# Minimum direct gap of YScIn2N4 (R-3m) as a function of strain along [11-20] under uniaxial stress

The minimum direct gap of YScIn2N4 (R-3m) was to be brought to 1.844 eV, within 0.009 eV, by choice of the strain along [11-20] under uniaxial stress. The runs used AM05 in VASP 6.6.1. The structures used here came from an earlier relaxation with r2SCAN. Only the settings -4.5, -3, -1.5 and 0 % were available for the runs.

A first run at 0 % gave 1.867 eV. With the first run already at the end of the available settings and its result too high, only one side was left to search. The run at -3 % followed and gave 1.788 eV. From the last two runs, a linear estimate pointed to about -0.9 %. At -1.5 %, the nearest setting available, the result was 1.838 eV. This was close enough to 1.844 eV, and the search was closed after three runs.